## Finding the pressure that gives CsInO2 (P6_3/mmc) a desired lattice parameter a

For CsInO2 (P6_3/mmc), we searched for the pressure that brings the lattice parameter a to 3.261 Å, allowing a deviation of 0.006 Å, using LDA as implemented in GPAW. Runs are available at 0, 4, 8 and 16 GPa and at no other settings.

A first run at 0 GPa returns 3.373 Å. The value so far is too high. Since pressure usually shortens the lattice parameters, the next run moved to 4 GPa, which gave 3.338 Å. The linear estimate based on the last two runs is about 12.8 GPa. Running at 16 GPa, the nearest setting on offer, gives 3.258 Å. This is close enough to 3.261 Å to satisfy the tolerance, and the search stops at this point.